### Finding a crystal with a set surface energy among films with (11-20) faces

This brief looks among 12 films with (11-20) faces for one with a surface energy of 0.18 J/m², with a tolerance of 0.03 J/m². Runs use PBE in the unnamed code, one candidate at a time. Earlier calculations supply the following mean nearest-neighbour distances for the candidates.

\begin{tabular}{lrrr}
\hline
candidate & crystal structure & film & mean nearest-neighbour distance (Å) \\
\hline
GaInAs2(11-20) & P3m1 & 6.3 Å & 2.5216 \\
LiNbO3(11-20) & R3c & 10.4 Å & 1.8827 \\
InBi(11-20) & NiAs type & 4.3 Å & 3.1423 \\
Mg3HgSeS3(11-20) & P3m1 & 10.3 Å & 2.4525 \\
CdSe(11-20) & NiAs type & 8.1 Å & 2.7744 \\
Al2TeC(11-20) & R3m & 10.8 Å & 2.1109 \\
Ge3C(11-20) & P-6m2 & 3.6 Å & 2.0631 \\
K4ZnP2(11-20) & R-3m & 14.2 Å & 2.7990 \\
MgZn3O4(11-20) & R-3m & 7.6 Å & 2.0519 \\
Al2Ga3Sb5(11-20) & R3m & 6.6 Å & 2.6851 \\
MgHgTeSe(11-20) & R3m & 6.7 Å & 2.6540 \\
Al2AsP(11-20) & R3m & 9.9 Å & 2.3935 \\
\hline
\end{tabular}

Earlier results for films with (11-20) faces show that those with a larger mean nearest-neighbour distance mostly have a lower surface energy. I use this to guide the choice.

The first candidate is Al2TeC(11-20), and its surface energy comes out as 0.32 J/m². Too high. I pick Al2AsP(11-20), with a larger mean nearest-neighbour distance of 2.3935 Å, and get 0.78 J/m². The result of Al2AsP(11-20) moved away from the target, against the rule of thumb, so the mean nearest-neighbour distance is not all that counts. Since the value is too high, a candidate with a larger mean nearest-neighbour distance is chosen. K4ZnP2(11-20) (2.7990 Å) gives 0.30 J/m². That is too high, so I turn to a crystal with a larger mean nearest-neighbour distance: InBi(11-20), at 3.1423 Å. It gives 0.21 J/m². This is the crystal I was looking for, so the search ends here.